For 13 silicon vacancies, the defect formation energy is computed one by one with MACE-MPA-0 using MACE, until a value of 13.21 eV within 0.50 eV is found. Values of the outward shift of the neighbours are available for all candidates from earlier calculations. They are set out in the following table.

| candidate | crystal structure | defect | mean outward shift of neighbours (Å) |
|---|---|---|---|
| Nb10Si6C | P-31m | Si vacancy, cell of 33 atoms | 0.0 |
| NiSi3P4 | I-42m | Si vacancy (site 1 of 2), cell of 31 atoms | -0.2 |
| SiGe6Sn | P3m1 | Si vacancy, cell of 31 atoms | -0.5 |
| Si14GeSn | P-42m | Si vacancy (site 5 of 5), cell of 31 atoms | -0.3 |
| Si7Ge | R3m | Si vacancy (site 4 of 7), cell of 31 atoms | -0.2 |
| HfTaSi2 | P4/mmm | Si vacancy (next to 4 Hf and 2 Ta), cell of 31 atoms | 0.0 |
| Si2Sn | P3m1 | Si vacancy (next to 1 Si and 3 Sn), cell of 23 atoms | -0.3 |
| Si3N4 | P6_3/m | Si vacancy, cell of 41 atoms | 0.1 |
| Si2GeSnO8 | Cmm2 | Si vacancy (site 2 of 2), cell of 23 atoms | 0.1 |
| TiSi2GeO8 | Immm | Si vacancy, cell of 35 atoms | 0.2 |
| SiO2 | I-42d | Si vacancy, +1% biaxial strain in the (001) plane, cell of 23 atoms | 0.0 |
| CoNi3Si8 | Pm-3m | Si vacancy, cell of 23 atoms | 0.0 |
| Ni6Pt2Si3Ge | Pm | Si vacancy (site 2 of 3), cell of 23 atoms | 0.0 |

Earlier results for silicon vacancies show that a larger outward shift of the neighbours mostly goes with a higher defect formation energy. This is used to guide the choice of candidates. A first calculation is made for the Si vacancy in Si3N4, giving 11.42 eV. The value falls short of the target. Next, the Si vacancy in TiSi2GeO8 is chosen for its larger outward shift of the neighbours (0.2 Å), and 13.15 eV is obtained. This crystal is accordingly taken as the one that was looked for, and no further crystals are examined.